### Finding the biaxial strain in the (001) plane at which SnO2 (rutile) reaches a given minimum direct gap

In this exercise, the biaxial strain in the (001) plane is varied until the minimum direct gap of SnO2 (rutile) equals 2.64 eV within 0.01 eV. The values are calculated with HSE06@PBE using GPAW 26.7.0. The crystal structures used here had previously been relaxed with PBEsol. Calculations are available only at the following settings: 0, +1, +2 and +3 %.

The calculation at 0 %, our starting point, gives 2.75 eV. The first run was made at the extreme setting, and the value obtained is too high. Only settings on one side remain, so +2 % is taken next. It gives 2.55 eV. Drawing a straight line through the two most recent points, we expect the target at roughly +1.1 %. The closest setting we can use is +1 %. It gives 2.65 eV. This agrees with the target within the tolerance, and the search concludes.